Which strain along [1-100] under uniaxial stress gives CsCu3S2 (P-3m1) a minimum direct gap of 2.591 eV, within 0.009 eV? To find out, we calculate the minimum direct gap with HSE06 in PySCF at several settings. Before these calculations, the structures were relaxed with a different method, PBE. The choice is restricted to -4.5, -3, -1.5 and 0 %, since these are the only settings at which a run can be made.

Our first calculation is made at −1.5 %. It gives 2.663 eV. We are above the target, and one run cannot show the way. A second run, at −3 %, gives 2.586 eV. The search is finished, since this value is close enough to 2.591 eV. It took two runs.